### Strain along [0001] under uniaxial stress required for a given transverse speed of sound of MgGeN2 (R-3m)

The aim is to find the strain along [0001] under uniaxial stress at which MgGeN2 (R-3m) has a transverse speed of sound of 5.313 km/s, within 0.006 km/s. The transverse speed of sound is calculated with PBEsol in Quantum ESPRESSO. Runs are possible only at the following settings: -0.8, 0, +0.8 and +1.6 %.

Starting point: 0 %, with a result of 5.281 km/s.

The result falls short of the target, and one run gives no direction. The second run, at −0.8 %, yields 5.315 km/s.

That lies within the tolerance, so no further run is needed. Total: two runs.